### Finding the strain along [010] under uniaxial stress at which MnFeNiPd (Pmmm) reaches a chosen uniaxial stress

The task in this exercise is to find the strain along [010] under uniaxial stress that brings the uniaxial stress of MnFeNiPd (Pmmm) to 1.28 GPa, to within 0.20 GPa, using PBE as implemented in VASP 6.6.1. Calculations are available only at the following settings: -2, -1, +1 and +2 %.

At +1 %, the first result is 0.84 GPa. Recall that more stretching needs more tensile stress. The value so far being too low, the next run takes +2 %, and the result is 1.74 GPa. The settings +1 % and +2 % are neighbours, and the target of 1.28 GPa lies between their results, yet neither result is close enough. The nearer one is +1 %, with 0.84 GPa. A straight line between the two results reaches the target at about +1.5 %.